For Si7GeC6 (Cm), we vary the pressure until the lattice parameter b matches 3.057 Å to within 0.003 Å, calculated with PBEsol in GPAW 26.7.0. Calculations are available only at 0, 2, 4 and 8 GPa.

A first calculation at 0 GPa returns 3.072 Å. The value obtained so far is too high. It is known that pressure usually shortens the lattice parameters, so the search moves to 2 GPa and obtains 3.056 Å.

This value falls inside the tolerance, which concludes the search. Linear interpolation places exactly 3.057 Å at roughly 1.88 GPa.